Among 10 crystals that contain gallium, I search for a band gap of 3.70 eV within 0.20 eV, using r2SCAN in the unnamed plane-wave code for one candidate after another. Earlier calculations provide the volume per atom for each candidate, as follows.

| candidate | structure | volume per atom (Å³) |
|---|---|---|
| AlGaCu2O4 | P2/m | 10.4 |
| GaIn7Sb7As | Cm | 33.5 |
| Al3GaSbAs2P | Pm | 23.7 |
| GaAg2BTe4 | I-4 | 27.5 |
| ScAlGaInO6 | R3 | 10.6 |
| Ga3InAs4 | P3m1 | 24.2 |
| GaInTe3 | C2/m | 31.9 |
| HfZn3Al2Ga | C2/m | 17.8 |
| BeAlGaO4 | P2_1/m | 10.8 |
| GaAlN2 | Pmc2_1 | 10.9 |

In earlier results for crystals that contain gallium, the band gap mostly falls as the volume per atom rises, so a larger volume per atom points to a smaller band gap. I picked candidates on that basis.

Starting with GaIn7Sb7As, I obtain a band gap of 0.00 eV. The result is too low. I move to a smaller volume per atom and try GaAlN2 (10.9 Å³), which gives 3.57 eV. This crystal meets the target of 3.70 eV, which ends the search.